This page records a search among 15 films that contain cobalt for a net spin moment per atom of 0.9 μB (tolerance 0.1 μB). Each candidate was calculated individually with LDA as implemented in GPAW. The geometries were taken from an earlier relaxation performed with PBEsol. Values of the density of states near the Fermi level from earlier calculations are available for all candidates and are shown in the table.

| candidate | crystal structure | film | DOS within 0.2 eV of the Fermi level (states/eV per atom) |
|---|---|---|---|
| AlCoCuW(110) | P4mm | 5.9 Å | 1.07 |
| VCo2Si3(111) | – | 12 Å, V at the surface | 0.45 |
| CoCu(10-10) | P-3m1 | 6.4 Å | 0.81 |
| Al5Co4Pt(110) | P4/mmm | 7.9 Å | 0.79 |
| CoPd(001) | – | 9 Å, Pd at the surface | 1.35 |
| Fe3Co(010) | Cmmm | 5.9 Å | 1.04 |
| MnCoMoB4(001) | – | 12 Å, Mn at the surface | 0.47 |
| FeCo2(11-20) | P-6m2 | 3.7 Å | 1.20 |
| Co3Pd2Ir(100) | – | 8 Å, Ir at the surface | 1.35 |
| FeCo2NiB4(010) | – | 8 Å, Ni at the surface | 0.69 |
| FeCo2Pt(110) | – | 8 Å, Pt at the surface | 1.23 |
| CoNiPt(0001) | – | 12 Å, Pt at the surface | 1.15 |
| FeCoMoB4(001) | – | 12 Å, Fe at the surface | 0.42 |
| Co3Cu(001) | – | 8 Å, Cu at the surface | 1.15 |
| CoRh(10-10) | R-3m | 5.3 Å | 1.80 |

Within films that contain cobalt, the density of states near the Fermi level and the net spin moment per atom have mostly risen together in earlier results, those with a higher density of states near the Fermi level having a larger net spin moment per atom. The next candidate is chosen accordingly.

The search begins with FeCoMoB4(001), which gives 0.2 μB. The next candidate is Al5Co4Pt(110), selected for its higher density of states near the Fermi level of 0.79 states/eV per atom, since the previous value was too low. Its result is 0.0 μB. With Al5Co4Pt(110), the result departed from the target despite the rule of thumb. Other factors besides the density of states near the Fermi level evidently play a part, and the search goes on. As the result falls short of the target, the search moves to a higher density of states near the Fermi level. The next candidate, FeCo2Pt(110) (1.23 states/eV per atom), yields 1.6 μB. The last two results define a straight line. It reaches the target at a density of states near the Fermi level of about 1.04 states/eV per atom. Among those left, Fe3Co(010) is closest, at 1.04 states/eV per atom, and gives 2.3 μB. The result for Fe3Co(010) does not follow the expected trend and moves away from the target. The density of states near the Fermi level is therefore only a partial guide, and further candidates are considered. As the result exceeds the target, the search moves to a lower density of states near the Fermi level. The next candidate, CoCu(10-10) (0.81 states/eV per atom), yields 0.8 μB. The result falls within the tolerance, so this crystal is the one that was looked for, and the search ends after five runs.